# Searching crystals that contain titanium for a target elastic constant C13

The aim is to find, among 10 crystals that contain titanium, a crystal whose elastic constant C13 is 113 GPa within 3 GPa. We use PBE in SIESTA 5.4.2 and calculate one candidate at a time. The table below lists the volume per atom of each candidate, taken from earlier calculations.

```
candidate  structure  volume per atom (Å³)
Ti2Al3          R-3m                16.990
TiCu         WC type                14.472
TiH2          I4/mmm                 7.184
Ti2SnPbO6        R-3                16.122
Ti4TeSe3       P-6m2                18.611
TiAl6W        P4/mmm                15.493
Ti4P2IBr       P-6m2                18.294
Ti2PI          P-6m2                19.309
TiSiC2          P3m1                11.951
HfTiN2        P4/mmm                10.847
```

The choice is guided by a trend seen in earlier results for crystals that contain titanium: a larger volume per atom mostly means a lower elastic constant C13.

The search begins with Ti2Al3. Its calculated elastic constant C13 is 54 GPa.

Since the value is too low, we move to HfTiN2, which has a smaller volume per atom (10.847 Å³). The result is 109 GPa.

Too low, so we pick a smaller volume per atom. For TiH2, with 7.184 Å³, we get 121 GPa.

To sum up the search: to reach 113 GPa, the wanted crystal would need a volume per atom somewhere between 7.184 Å³ and 10.847 Å³. This follows from the rule we used and from the results we already have. Among the candidates not yet tried, none has a volume per atom in that range, so we end the search here. The best we reached was 109 GPa, for HfTiN2.